Target: a uniaxial stress of −0.271 GPa ± 0.070 GPa for AlInP2 (P-4m2). The setting varied is strain along [001] under uniaxial stress, and each run is a revPBE+D3(BJ) calculation in Quantum ESPRESSO 7.5. The available settings are limited to -1, -0.5, +0.5 and +1 %.

Starting at −1 %, the value obtained is −0.625 GPa. The current value is too low, and more stretching needs more tensile stress. The search therefore continued with +0.5 %, which produced 0.356 GPa. A straight line through the last two runs reaches the target at about −0.46 %. The nearest available setting is −0.5 %, which gives −0.294 GPa. The result falls within the tolerance, which completes the search.